This section looks for the share of Zn replaced by Mg at which the shear modulus of Zn2SnO4 (spinel) comes to 54 GPa (to within 1 GPa). The calculations use MACE-MPA-0 in MACE 0.3.16. Calculations can be run only at the following settings: 0, 25, 50, 75 and 100 %.

At 50 %, the starting point, the result is 59 GPa. That is too high, and one run does not show which way to go, so a second run is made at 25 %. It gives 54 GPa. That is close enough to the target to count, and the search ends here.